### A crystal of required formation energy, sought among crystals that contain potassium

The task is to find, among 14 crystals that contain potassium, one with a formation energy of −1.477 eV/atom to within 0.080 eV/atom. Candidates are calculated one by one with r2SCAN in VASP. Values of the volume per atom from earlier calculations are given for each candidate in the table below.

| candidate | volume per atom (Å³) |
|---|---|
| K2PbP3 (R-3m) | 24.06 |
| K2SnBr6 (Fm-3m) | 33.42 |
| KTiO3 (P4mm) | 14.89 |
| K2PdCl4 (P4/mmm) | 29.11 |
| KNaNbBiO6 (F-43m) | 13.33 |
| K2As4S7 (C2/c) | 25.83 |
| K2Sb4S7 (C2/c) | 27.98 |
| K5AgTe3 (P-62m) | 43.93 |
| KHgSb (P6_3mc) | 39.66 |
| KTlPb2I6 (Amm2) | 42.60 |
| KLaRu2O6 (P4/mmm) | 12.25 |
| K2CaC2O6 (R-3m) | 13.73 |
| K2TaSbO6 (P4/mmm) | 12.60 |
| KS (P-62m) | 30.52 |

For crystals that contain potassium, earlier calculations indicate that the formation energy is mostly higher where the volume per atom is larger. The selection of candidates follows this trend.

The first calculation, for K5AgTe3, yields −0.950 eV/atom.

The result exceeds the target. The next candidate is therefore K2SnBr6, whose volume per atom is smaller at 33.42 Å³, and it yields −1.472 eV/atom.

With the target of −1.477 eV/atom met within the tolerance, the search ends here, after two runs, with this crystal.